Which of the 10 crystals of space group Pm has an effective hole mass of 1.57 mₑ, give or take 0.08 mₑ? I checked one candidate at a time with PBEsol calculations in VASP. From calculations done before, the band gap of each candidate is as follows:

```
candidate	band gap (eV)
MgCdCu4Si2Se8	0.6
AlGa5N6	2.0
AlIn7AsP7	0.6
TaNbAs2O8	1.8
LiNbBi2O6	2.5
Al3Ga2InSb6	0.6
CdSiH2O4	2.2
YScAl4N6	1.2
YSc2Ga3N6	1.1
BiSbAsPO8	3.1
```

The guide here was a trend from earlier results for crystals of space group Pm, in which a larger band gap mostly comes with a larger effective hole mass. The first candidate was Al3Ga2InSb6, and its effective hole mass came out as 0.10 mₑ. To bring the value up, I chose CdSiH2O4, with a larger band gap of 2.2 eV, and it gave 1.26 mₑ. A linear estimate from the last two results gives a band gap of about 2.6 eV. The nearest candidate still left was LiNbBi2O6 (2.5 eV), which gave 2.44 mₑ. Unfortunately, the search ended without finding it. What the results and the search rule point to is a band gap between 2.2 eV and 2.5 eV, and there is no untested candidate left in that range. The closest value was that of CdSiH2O4, at 1.26 mₑ.